**Band gap of crystals of space group I4_1/amd: search for a target value**

This section searches 11 crystals of space group I4_1/amd for a band gap of 2.566 eV, within 0.200 eV. Calculations are done individually with SIESTA, using WC. The table below gives the mean atomic mass for each candidate.

```
candidate	mean atomic mass (u)
BaAu2O2	112.65
TiAl2	33.94
SiO2	20.03
BaAg2O2	77.01
NbBO4	27.95
LiIn2Ge2	76.37
BaCu2O2	59.28
ZrSiO4	30.55
HfSiO4	45.10
LiInO2	38.44
Sn	118.71
```

The selection uses a trend from earlier results for crystals of space group I4_1/amd: where the mean atomic mass is higher, the band gap is mostly smaller.

First run: LiInO2, with a band gap of 1.852 eV. Since the value is below the target, NbBO4 is chosen next for its lower mean atomic mass of 27.95 u. It yields 2.626 eV. With this result the target of 2.566 eV is met. This is the crystal sought.